We want a crystal with an effective hole mass of 0.53 mₑ, to within 0.03 mₑ, from a list of 10 crystals of four elements. The calculations, with r2SCAN in VASP, go one candidate at a time. For each of the candidates, the band gap is known from previous calculations:

```
candidate           band gap (eV)
ZrHfSi2O8 (Immm)             2.18
Mg6CdTe4Se3 (R3m)            1.78
AlGa2In2Sb5 (C222)           0.37
BeAg2SnSe4 (I-4)             0.85
GaCd2AgS4 (Pmn2_1)           1.56
AlGa2SbAs2 (Cm)              1.00
AgHgSbS3 (Cc)                1.40
AlB4As4N (R3m)               1.06
La2LuAl3O9 (P-3m1)           3.87
Sc6AlInN8 (P2)               1.14
```

Earlier results for crystals of four elements show that those with a larger band gap mostly have a larger effective hole mass as well. This trend guides the choice among the candidates.

For AgHgSbS3, tried first, the effective hole mass is 0.77 mₑ.

The last result lies above the target, which calls for a smaller band gap. The candidate AlGa2SbAs2, at 1.00 eV, yields 0.15 mₑ.

A linear estimate from the two latest results suggests a band gap of roughly 1.25 eV. Among those not yet tried, Sc6AlInN8 is nearest, with 1.14 eV. Its result is 0.51 mₑ.

That result lies within the tolerance, which makes this crystal the one being sought. The search ends after three runs.